Calculations with SevenNet-l3i5 in SevenNet 0.13.0 were used to find, among 14 antimony-doped crystals that contain sulfur, one whose substitution energy is 3.4 eV, within 0.1 eV. One candidate was calculated at a time. Earlier calculations have already provided the change in volume per atom of every candidate. These values are listed here:

| candidate | crystal structure | defect | change in volume (%) |
|---|---|---|---|
| PbS | rock salt | Sb-doped, cell of 32 atoms | 0.8 |
| CdCu2SiS4 | Pmn2_1 | Sb-doped, cell of 32 atoms | 3.2 |
| NaAlTeS | Pmm2 | Sb-doped, cell of 32 atoms | -0.8 |
| Hg2SeS | P3m1 | Sb-doped, cell of 32 atoms | 1.2 |
| Pb4SeS3 | Pmmm | Sb-doped, cell of 32 atoms | 0.6 |
| LaS2 | P2_1/c | Sb-doped, cell of 24 atoms | 3.9 |
| Cu2PS4 | I-42m | Sb-doped, cell of 56 atoms | 1.0 |
| Ge3TeSeS | Cm | Sb-doped, cell of 24 atoms | 1.0 |
| ZnGeCS | I2_12_12_1 | Sb-doped, cell of 32 atoms | 2.3 |
| Cu2ZnSnS4 | I-4 | Sb-doped, cell of 32 atoms | 0.5 |
| Mg3Pb4Se4S3 | R3m | Sb-doped, cell of 42 atoms | 1.3 |
| Cd3Se2S | P-3m1 | Sb-doped, cell of 24 atoms | 3.6 |
| Rb2Sc2Bi2S | I4/mmm | Sb-doped, cell of 35 atoms | -0.2 |
| CdS2 | Pa-3 | Sb-doped, cell of 24 atoms | 3.0 |

In the search, use was made of earlier results for antimony-doped crystals that contain sulfur, which show that a higher substitution energy is mostly found together with a larger change in volume per atom.

A value of 0.6 eV was obtained for Sb-doped CdS2, the first candidate.

Too low a result was obtained, and the next candidate, Sb-doped LaS2, was picked for its larger change in volume per atom of 3.9 %. Its result is 3.4 eV.

This crystal is therefore the one that was looked for, and the search was ended there.